The target is an in-plane stress of 1.4 GPa for NbW3S8 (Pmm2), with a tolerance of 0.3 GPa. We vary the biaxial strain in the (010) plane and compute each setting with PBE+D3(BJ) in VASP 6.6.1. Runs are possible only at -1, -0.5, +0.5 and +1 %, and the search therefore stays within this set.

We start at +1 % and obtain 2.7 GPa. So far the value is too high. We know that more stretching needs more tensile stress. The next run therefore uses −0.5 % and returns −1.5 GPa.

A straight line through the last two runs reaches the target at about +0.54 %. The nearest available setting is +0.5 %, and it gives 1.4 GPa. This is close enough to the target of 1.4 GPa, and the protocol ends after three runs.

The table that follows gives the complete list of runs, ordered as we perform them.

| strain (%) | in-plane stress (GPa) |
|---|---|
| 1 | 2.7 |
| −0.5 | −1.5 |
| 0.5 | 1.4 |